To establish the biaxial strain in the (0001) plane that gives SiP2O7 (P6_3/m) a minimum direct gap of 8.042 eV, within 0.010 eV, a series of HSE06@PBE calculations is run in GPAW. All calculations used structures that had previously been relaxed with PBEsol. Calculations are available only at -1, 0, +1 and +2 %.

At 0 %, the starting point, the calculation gives 8.129 eV. This is above the target. As a single run does not show which direction to take, a second run is made at -1 %. It gives 8.204 eV. A linear estimate from the last two runs places the target at about +1.2 %. The run is made at +1 %, the nearest available setting, and gives 8.045 eV. The value is thus close enough to the target of 8.042 eV, and the search concludes.

The following table gives all runs in the order in which they were made.

```
strain (%)  minimum direct gap (eV)
0                             8.129
-1                            8.204
1                             8.045
```